The task is to find the pressure giving CuSiSb2 (P4/mmm) a lattice parameter c of 7.1234 Å, to within 0.0100 Å. Runs are done with PET-OMAD-S in UPET. At present, runs can be done only at 0, 2, 4 and 6 GPa.

The first run, at 0 GPa, gives 7.2037 Å. The value so far is too high. Since pressure usually shortens the lattice parameters, the next run used 2 GPa, which gave 7.1207 Å. This is close enough to the target, and the search ends after two runs.